## Finding the strain along [110] under uniaxial stress at which Pb2Sb2O7 (Fd-3m) reaches a target density

Which strain along [110] under uniaxial stress gives Pb2Sb2O7 (Fd-3m) a density of 8.28 g/cm³, allowing 0.01 g/cm³? The answer comes from calculations with PET-OMAD-S, run in UPET. Runs can only be done at -2, -1, 0, +1 and +2 %. Nothing in between is available.

A first run at 0 % gives a value of 8.25 g/cm³. So far the result is too low. It is known that stretching a crystal usually lowers its density. This points to −1 % as the next setting, and it gives 8.28 g/cm³. The target of 8.28 g/cm³ is met within the tolerance, and the search finishes after two runs.